# Picking one of the crystals of space group Pa-3 by its longitudinal speed of sound

We want to find, among 8 crystals of space group Pa-3, one with a longitudinal speed of sound of 7.187 km/s, give or take 0.200 km/s. I calculate the longitudinal speed of sound with SevenNet-0 in SevenNet for one candidate after the other.

From earlier calculations, the volume per atom of each candidate is already known. Here they are:

| candidate | volume per atom (Å³) |
|---|---|
| NiAs2 | 16.2 |
| PtAs2 | 18.5 |
| PdTe2 | 25.0 |
| RuO2 | 9.8 |
| IrO2 | 10.0 |
| PdAs2 | 18.9 |
| TiO2 | 9.7 |
| PdSe2 | 20.3 |

Earlier results for crystals of space group Pa-3 show that those with a larger volume per atom mostly have a lower longitudinal speed of sound, so I used that to guide the choice. Starting with TiO2, the result was 8.945 km/s. The value is too high, so the next choice was NiAs2, whose volume per atom is larger at 16.2 Å³. It came out at 4.500 km/s. Too low, so the search moved to a smaller volume per atom. The next candidate, RuO2 with 9.8 Å³, gave 7.126 km/s. That matches the target of 7.187 km/s within the tolerance, so this is the crystal I was looking for. It took three runs to find it.